For KBaTi2O6 (P4/mmm), we search for the biaxial strain in the (001) plane at which the mean nearest-neighbour distance equals 2.1184 Å within 0.0007 Å. All runs use LDA in VASP 6.6.1. Only 0, +0.8, +1.6 and +2.4 % are available as settings for the runs.

The search begins at 0 %, which gives 2.1084 Å.

The current result is too low. We use the fact that stretching a crystal usually moves its atoms apart and choose +1.6 % as the next setting. This run gives 2.1185 Å.

This matches the target 2.1184 Å within the tolerance, so no further run is needed. The search uses two runs.